## Finding the biaxial strain in the (0001) plane at which ReMo3S8 (P-6m2) reaches a target mean nearest-neighbour distance

Target: a mean nearest-neighbour distance of 2.4055 Å ± 0.0005 Å for ReMo3S8 (P-6m2). Runs with PBE+D3(BJ) in VASP 6.6.1 vary the biaxial strain in the (0001) plane until the target is met. Runs are possible only at 0, +0.8, +1.6 and +2.4 %.

A run at 0 % opens the search with 2.3983 Å.

Because stretching a crystal usually moves its atoms apart, a value that is too low calls for a step toward +1.6 %. That run yields 2.4054 Å. With this result inside the tolerance, the search ends. It takes two runs in all.